Selecting from crystals that contain tin by effective electron mass

We seek a crystal among 11 crystals that contain tin with an effective electron mass of 0.151 mₑ, within 0.020 mₑ. The effective electron mass is computed for one candidate at a time. The calculations use LDA in SIESTA. The crystal structures were relaxed beforehand with PBE.

The table gives the minimum direct gap for each candidate. These values come from earlier calculations.

| candidate | minimum direct gap (eV) |
|---|---|
| Si4SnC5 (I-4m2) | 1.165 |
| Si7SnC8 (P3m1) | 2.581 |
| SrCaTiSnO6 (I-4) | 2.746 |
| Sr2ZrSnO6 (P4/mmm) | 2.489 |
| ZnCdSn2O4 (Imm2) | 1.322 |
| HfGe2SnO8 (I-4m2) | 1.785 |
| Ge3Sn3N8 (P-6) | 0.567 |
| SnC2O6 (C222) | 1.991 |
| Ge2SnO6 (C222) | 2.223 |
| SnSiO4 (I4_1md) | 1.879 |
| SrCaSn2O6 (P4/mmm) | 0.804 |

We limit the rule to crystals that contain tin. For these, earlier results show that a larger minimum direct gap mostly means a larger effective electron mass. The next candidate is chosen accordingly.

First candidate: Sr2ZrSnO6, with an effective electron mass of 0.305 mₑ. The result lies above the target. So we move to a smaller minimum direct gap. SnSiO4, with 1.879 eV, gives 0.269 mₑ. The value is too high. We choose Si4SnC5, whose minimum direct gap is smaller, at 1.165 eV. It returns 0.294 mₑ. This result of Si4SnC5 runs against the guide. So the minimum direct gap is not the only thing that counts. We go on with the search. Next, Ge3Sn3N8, picked for its smaller minimum direct gap of 0.567 eV because the last value was too high. It returns 0.153 mₑ. That is the crystal we wanted. The search took four runs.